### Screening crystals that contain zinc for a target mean nearest-neighbour distance

To find which of 12 crystals that contain zinc had a mean nearest-neighbour distance of 2.421 Å (tolerance 0.010 Å), I calculated the mean nearest-neighbour distance candidate by candidate using LAMMPS with Stillinger-Weber. I already had the mean atomic mass for all candidates:

| candidate | mean atomic mass (u) |
|---|---|
| ZnCdTeSe (P-4m2) | 96.1 |
| Zn3CdTe2SeS (Amm2) | 84.3 |
| Zn2Cd3SeS4 (R3m) | 67.5 |
| ZnHgS2 (P3m1) | 82.5 |
| Zn3SeS2 (Imm2) | 56.5 |
| ZnCd3Te2SeS (Pmm2) | 96.1 |
| ZnCd4Hg3Te8 (C2) | 133.6 |
| Zn5TeSe4 (I-4m2) | 77.0 |
| Zn3HgTe3Se (Cm) | 107.3 |
| Zn3CdTe4 (P-4m2) | 102.4 |
| Zn4Te3Se (Pm) | 90.4 |
| ZnHg2SeS2 (Imm2) | 101.6 |

Among crystals that contain zinc, earlier results showed mean atomic mass and mean nearest-neighbour distance mostly rising together: a higher mean atomic mass usually meant a larger mean nearest-neighbour distance. This guided the choice.

I started with Zn3CdTe4, which gave 2.668 Å. Too high, so I moved to a lower mean atomic mass and tried Zn3SeS2, whose mean atomic mass is 56.5 u. The result was 2.375 Å. The last two points, on a straight line, pointed to a mean atomic mass of about 63.7 u. Among the remaining crystals, Zn2Cd3SeS4 with 67.5 u was closest. It gave 2.448 Å. No untried candidate had a mean atomic mass between 56.5 u and 67.5 u, which is where the results and the search rule placed the crystal we were after. I closed the search at that point. The closest value came from Zn2Cd3SeS4, at 2.448 Å.